Matching a wanted electron affinity within films with (11-20) faces

This part records a search among 13 films with (11-20) faces for an electron affinity of 3.008 eV, within 0.100 eV. Each candidate was calculated on its own with HSE06@PBE in GPAW. All structures come from an earlier relaxation with PBE, and I used them as they were. Here are the candidates with their band gap, as found in earlier calculations:

```
candidate       crystal structure                   film  band gap (eV)
LiGaAsI(11-20)                R3m                  8.3 Å           2.04
NaLaSeO(11-20)                R3m                 12.0 Å           2.62
AlN(11-20)               wurtzite                  7.8 Å           3.95
Li4CdP2(11-20)               R-3m                  4.4 Å           2.00
GaAlSb2(11-20)                R3m                  4.4 Å           1.72
CaCN2(11-20)                 R-3m                  5.6 Å           3.50
KYF4(11-20)                     –  8 Å, K at the surface           8.45
Cs2HF(11-20)                 R-3m                  6.6 Å           3.09
MgZnTe2(11-20)               P3m1                  8.9 Å           2.97
LiO(11-20)               P6_3/mmc                  6.3 Å           4.42
SrHfCO(11-20)                 R3m                  5.2 Å           0.95
Zn3Se2S(11-20)               P3m1                  6.0 Å           3.05
Ga3AsP2(11-20)               P3m1                  5.9 Å           1.08
```

The choice of candidates follows earlier results for films with (11-20) faces: there, those whose band gap is larger mostly have an electron affinity that is smaller.

The search began with KYF4(11-20), which gave an electron affinity of 0.979 eV. The result was below the target, so the next run was LiO(11-20), with its smaller band gap of 4.42 eV. It gave 1.305 eV. That is too low, so I moved to a crystal with a smaller band gap: GaAlSb2(11-20), at 1.72 eV. It gave 3.566 eV. A straight line through the last two results puts the target at a band gap of about 2.39 eV. Of the candidates left, NaLaSeO(11-20) comes nearest with 2.62 eV, and it gave 2.083 eV. The last two results place the target at a band gap of about 2.06 eV on a straight line. Nearest among the remaining crystals is LiGaAsI(11-20) (2.04 eV), which gave 3.526 eV. After five runs, I stopped the search without a match. Judging from the results so far and the rule that guided the search, the wanted crystal should have a band gap between 2.04 eV and 2.62 eV, but none of the untried candidates lies in that range. The closest result was that of LiGaAsI(11-20), at 3.526 eV.